Selecting among crystals of three elements by Debye temperature

This section searches 14 crystals of three elements for a Debye temperature of 861.5 K, with a tolerance of 30.0 K. The calculations use PET-OMat-S in UPET and proceed candidate by candidate.

The table below lists the mean atomic masses of the candidates, which are already known.

| candidate | mean atomic mass (u) |
|---|---|
| Sc5TiN6 (P-3m1) | 29.72 |
| Al5Sb4P (R3m) | 65.29 |
| AlFe2Si (Heusler) | 41.69 |
| Al3CdNi12 (P4/mmm) | 56.10 |
| Hf3CN2 (Cmmm) | 95.92 |
| TiAl5Rh (P4/mmm) | 40.81 |
| HgPb2Te3 (Imm2) | 166.30 |
| Sr3Ru2S7 (C2/m) | 57.45 |
| TiNbCo4 (R-3m) | 62.75 |
| V2Zn5In (C222) | 67.95 |
| Si3GeC2 (C222_1) | 30.15 |
| Na5Sr2Bi3 (I4/mmm) | 91.71 |
| FeReB8 (C2/m) | 32.85 |
| HgPdSi2 (Cmcm) | 90.80 |

Among crystals of three elements, a higher mean atomic mass has in earlier results mostly gone together with a lower Debye temperature. The search draws on this tendency. A first calculation for Na5Sr2Bi3 gives a Debye temperature of 152.8 K. Too low a result points to a crystal with a lower mean atomic mass. The choice is Sc5TiN6, with 29.72 u. It yields 877.4 K. The tolerance is satisfied. The search ends with this crystal.